## Finding the biaxial strain in the (10-10) plane at which TaNbC (P3m1) reaches a target density

At what biaxial strain in the (10-10) plane is the density of TaNbC (P3m1) 10.881 g/cm³, to within 0.030 g/cm³? We find out with RPBE calculations in SIESTA. Runs are possible only at 0, +1.5, +3 and +4.5 %.

A run at +4.5 % opens the search with 10.511 g/cm³.
The value so far is too low. Since stretching a crystal usually lowers its density, the next run uses +3 %. It gives 10.720 g/cm³.
The linear estimate from the last two runs is about +1.8 %. We run at +1.5 %, the closest available setting, and get 10.901 g/cm³.
This meets the target of 10.881 g/cm³ within the tolerance, and the search stops.